Goal: an electron affinity of 4.02 eV, within 0.10 eV, among 14 films with (001) faces. Method: r2SCAN in VASP, applied to one candidate after another. The crystal structures were relaxed beforehand with PBEsol.

Previous calculations already give one property for each candidate. That property is the band gap. The table shows it.

| candidate | crystal structure | film | band gap (eV) |
|---|---|---|---|
| MgS(001) | rock salt | 12.9 Å | 3.41 |
| BaH2(001) | Pnma | 7.8 Å | 3.10 |
| MgHfTiO5(001) | C2/m | 10.1 Å | 2.19 |
| NbGaO4(001) | C2/m | 12.6 Å | 3.76 |
| MgTa2O6(001) | P4_2/mnm | 18.4 Å | 3.16 |
| Na3Ag2Cl5(001) | – | 14 Å, Ag at the surface | 2.27 |
| MgWO4(001) | P2/c | 9.9 Å | 3.58 |
| Si(001) | C2/m | 17.3 Å, H-capped | 0.96 |
| CaO(001) | rock salt | 7.2 Å | 3.34 |
| CaMgO4(001) | P2_1/c | 10.3 Å | 3.68 |
| SiGeN2O(001) | P2_1 | 9.6 Å | 3.19 |
| ZrO2(001) | – | 8 Å, Zr at the surface | 3.53 |
| NiWO4(001) | P2/c | 9.8 Å | 1.52 |
| MgF2(001) | rutile | 7.6 Å | 6.86 |

Among films with (001) faces, a larger band gap mostly goes with a smaller electron affinity. Earlier results show this. It guides which candidate to try next. The first candidate is SiGeN2O(001). Its electron affinity comes out as 3.56 eV. We are below the target. We pick a crystal with a smaller band gap. That is BaH2(001), with 3.10 eV, and it gives 0.77 eV. The result for BaH2(001) moved away from the target, against the rule of thumb. So the band gap is not all that counts. The search continues. We are below the target. We pick a crystal with a smaller band gap. That is Si(001), with 0.96 eV, and it gives 4.05 eV. This crystal is the one sought. The search took three runs.